Calculations with PET-MAD-S 1.6 in UPET 0.3.1, made for one candidate at a time, are to find which of 10 crystals of two elements has an elastic constant C12 of 83 GPa, within 4 GPa. Previous calculations provide the volume per atom for all candidates.

\begin{tabular}{lr}
\hline
candidate & volume per atom (Å³) \\
\hline
Si3Sb4 (I-43d) & 27.724 \\
NbP (WC type) & 15.967 \\
CaCu2 (I4/mmm) & 17.930 \\
ZnAg (CsCl type) & 15.566 \\
ThP (CsCl type) & 22.592 \\
TlBr (rock salt) & 37.206 \\
WS3 (P6/mmm) & 27.090 \\
NiO (rock salt) & 8.692 \\
TaAs (P-62m) & 20.061 \\
Ga2Mo (P6\_3/mmc) & 16.477 \\
\hline
\end{tabular}

Since earlier results for crystals of two elements mostly pair a larger volume per atom with a lower elastic constant C12, the candidates are chosen accordingly.

The first candidate is TaAs, whose elastic constant C12 comes out as 121 GPa. Since the value is too high, Si3Sb4 is chosen next for its larger volume per atom of 27.724 Å³. It yields 34 GPa. A straight line through the last two results suggests a volume per atom near 23.408 Å³. ThP, at 22.592 Å³, is the nearest remaining candidate and yields 60 GPa. After three runs, the search closes without a crystal of the required kind. The rule applied throughout, together with the values obtained, points to a volume per atom between 20.061 Å³ and 22.592 Å³, yet no remaining candidate lies in that range. Of the computed crystals, ThP comes nearest, with 60 GPa.